Among 10 crystals that contain titanium, a crystal with a density of 6.54 g/cm³, within 0.20 g/cm³, is sought. The candidates are calculated individually with PBEsol in the unnamed code.

The candidates and their mean atomic mass, which is already known, are given below.

```
candidate    structure  mean atomic mass (u)
TiVO4               Pc                    27
Ti3Cr3Al2C4      P-3m1                    33
TiCo6Mo          P-6m2                    62
TiNi            P4/nmm                    53
Lu2TiCoO6        Fm-3m                    55
Ti2In           I4/mmm                    70
TiVC2            P-6m2                    31
TiC             P6_3mc                    30
Zr3TiSi4Ge4       C222                    60
TiAl             P-6m2                    37
```

In earlier results for crystals that contain titanium, the mean atomic mass and the density mostly rise together, so that a higher mean atomic mass tends to accompany a higher density. This informs the choice of candidate.

1. For the first candidate, Lu2TiCoO6, the density comes out as 8.70 g/cm³.
2. The result is too high, so a crystal with a lower mean atomic mass is taken next: TiAl, with a mean atomic mass of 37 u. It gives 3.79 g/cm³.
3. Since the value falls short of the target, the next candidate has a higher mean atomic mass. This is TiNi (53 u), which yields 6.73 g/cm³.

This candidate satisfies the target within the tolerance, which completes the search after three runs.